The minimum optical phonon frequency of NbAlN2 (P-3m1) is to be brought to 151.4 cm⁻¹, within 0.8 cm⁻¹, by choosing the biaxial strain in the (0001) plane. Each run is a MACE-MPA-0 calculation in MACE. Restrict the search to -2.4, -1.2, 0, +1.2 and +2.4 %, since these are the only settings at which runs can be carried out.

The first run, at 0 %, gives 149.5 cm⁻¹. Too low, but the direction cannot be judged from one point. A second run at +1.2 % gives 144.3 cm⁻¹. The last step went the wrong way, so we go to -1.2 %, on the other side. It gives 151.6 cm⁻¹. The result agrees with the target of 151.4 cm⁻¹ within the tolerance, so no further runs are needed. Exactly 151.4 cm⁻¹ corresponds, by interpolation, to about -1.09 %.